Among 9 crystals that contain fluorine, a crystal with a volume per atom of 11.1 Å³ within 0.2 Å³ is sought. The volume per atom is obtained for one candidate after another from PBE+U calculations in VASP 6.6.1.

For all candidates, the mean atomic mass is available in advance, as given in the following table.

```
candidate           mean atomic mass (u)
MgVCuF6 (P-31c)                    28.09
Ba2GaFeF9 (P2_1)                   43.94
Na3CoF6 (P2_1/c)                   24.19
LiV2Cu3F12 (Cmmm)                  29.30
Ba2Zn2NiF10 (C2/m)                 43.61
ZrFeAgF7 (Cmcm)                    38.79
Li6V2CrF18 (C2/m)                  19.91
NaTl2FeF6 (Fm-3m)                  60.16
Tl2CoAgF6 (C2/m)                   68.96
```

Previous results for crystals that contain fluorine suggest that a higher mean atomic mass is mostly accompanied by a larger volume per atom. The next candidate is chosen on this basis.

For LiV2Cu3F12, the first candidate, the calculated volume per atom is 12.5 Å³. With the result too high, a candidate with a lower mean atomic mass is selected, namely Li6V2CrF18 at 19.91 u. It yields 11.0 Å³. Li6V2CrF18 meets the target with 11.0 Å³, after two runs.